Goal: a volume per atom of 13.187 Å³ for WMoO6 (Pmm2), within 0.030 Å³, by choice of biaxial strain in the (001) plane. The runs are done with LDA in SIESTA. The choice of settings is limited to -4.5, -3, -1.5 and 0 %.

At 0 %, the first calculation yields 13.632 Å³. The value so far is too high. Since stretching a crystal usually gives it more volume, the next run uses -3 %. It gives 13.197 Å³. The value is close enough to the target, so the search ends after two runs.